## Finding a crystal with a given elastic constant C11 among crystals of two elements

Among 10 crystals of two elements, which one has an elastic constant C11 of 625.1 GPa, within 7.0 GPa? To answer this, we calculate the elastic constant C11 with rev-vdW-DF2 in VASP 6.6.1, one candidate after another. The table below gives the volume per atom of each candidate, taken from earlier calculations.

```
candidate  structure  volume per atom (Å³)
CdCl2           R-3m                  25.0
HfS2       CdI2 type                  22.0
ZrS2       CdI2 type                  22.4
ZnO         P4_2/mnm                  12.7
HSe         P4_12_12                  17.9
MoS2        P6_3/mmc                  17.8
HfN        rock salt                  11.5
MgCl2      CdI2 type                  22.1
PtS2       CdI2 type                  18.1
WSe2        P6_3/mmc                  20.6
```

The choice is guided by a trend. For crystals of two elements, those with a larger volume per atom mostly show a lower elastic constant C11.

The search starts with MoS2, which gives 223.7 GPa. This is too low. The next candidate should have a smaller volume per atom. We take HfN, with a volume per atom of 11.5 Å³. It gives 627.7 GPa. For HfN, the result of 627.7 GPa is acceptable. The search is complete.